**Finding the pressure that gives CF4 (C2/c) a chosen lattice parameter b**

Which pressure gives CF4 (C2/c) a lattice parameter b of 3.9499 Å? A deviation of up to 0.0200 Å is accepted. The lattice parameter b is calculated with SevenNet-0+D3(BJ) in SevenNet. The available settings are 0, 2, 4, 6 and 8 GPa. No others can be computed.

At 0 GPa, the result is 4.3159 Å. The result is too high, and pressure usually shortens the lattice parameters. So 4 GPa is the next setting. It yields 4.0054 Å. The last step went the right way, but not far enough. We go further, to 8 GPa, and get 3.8717 Å. The linear estimate from the last two runs is about 5.7 GPa. We take 6 GPa, the nearest available, and obtain 3.9367 Å. This is within the tolerance. The search ends.